### Crystals of space group I-4 that contain tellurium with a given band gap

The search seeks, among 8 crystals of space group I-4 that contain tellurium, one with a band gap of 2.17 eV to within 0.04 eV, calculating each candidate in turn with GLLB-SC in GPAW 26.7.0. Structural relaxation preceded the calculations and was done with PBE.

The candidates, with their known mean atomic mass:

\begin{tabular}{lr}
\hline
candidate & mean atomic mass (u) \\
\hline
Ga2HgTe4 & 121.5 \\
Ga2CdTe4 & 108.9 \\
Al2CdTe4 & 96.7 \\
MgZnCd2Te4 & 103.1 \\
ZnCd2HgTe4 & 125.1 \\
ZnIn2Te4 & 115.1 \\
MgZnCdHgTe4 & 114.1 \\
Zn4TeSe2S & 72.4 \\
\hline
\end{tabular}

Among crystals of space group I-4 that contain tellurium, a higher mean atomic mass has mostly gone with a smaller band gap in earlier results. The choice of candidates follows this rule.

The first candidate, Al2CdTe4, gives a band gap of 2.74 eV. To lower the result, MgZnCdHgTe4, with a higher mean atomic mass of 114.1 u, is calculated next: 1.40 eV. The last two results, joined by a straight line, point to a mean atomic mass near 104.1 u. Among those left, MgZnCd2Te4 at 103.1 u is closest, and it gives 2.03 eV. No untried candidate has a mean atomic mass between 96.7 u and 103.1 u, the interval in which the sought crystal is expected to lie according to the results so far and the rule guiding the search. The search therefore closed with MgZnCd2Te4 as the closest case, at 2.03 eV.